Objective: an elastic constant C33 of 294.64 GPa ± 6.00 GPa among 10 crystals that contain oxygen. Method: MACE-MPA-0 in MACE 0.3.16, one candidate per run.

Table of formation energies for all candidates, taken from earlier calculations:

| candidate | formation energy (eV/atom) |
|---|---|
| ZrSnPb2O6 (P4/mmm) | -2.0233 |
| Ba2GePbO6 (P4/mmm) | -2.0085 |
| NbO2 (P4_2/mnm) | -2.5907 |
| Ag3PO3 (R3c) | -0.9192 |
| Sr2TaAlO6 (P4/mmm) | -3.1739 |
| Ba3Zr2TaO9 (P4/mmm) | -3.2604 |
| Zn5CuO6 (P3m1) | -1.3919 |
| HfSnPb2O6 (P4/mmm) | -2.1074 |
| Mg3ZnSi2O8 (R-3m) | -2.6917 |
| LaNbSiGeO8 (I-4m2) | -2.6370 |

For crystals that contain oxygen, earlier results link a higher formation energy to a mostly lower elastic constant C33. The next candidate is chosen on that basis. The search begins with Zn5CuO6, for which the result is 187.30 GPa. Below target. The next candidate, NbO2, has a lower formation energy of -2.5907 eV/atom and returns 292.55 GPa. The search ends here with this crystal. Total: two runs.